This memo describes a search for the pressure at which FeF2 (rutile) has a density of 4.5 g/cm³, with a tolerance of 0.1 g/cm³. The calculations use PBE in SIESTA. Calculations are available only at the following settings: 0, 5, 10 and 15 GPa.

An initial run is made at 0 GPa and gives 4.2 g/cm³. The value so far is too low. Since pressure raises the density, the next run uses 10 GPa, which gives 4.5 g/cm³. The result is close enough to the target, and the search stops after two runs.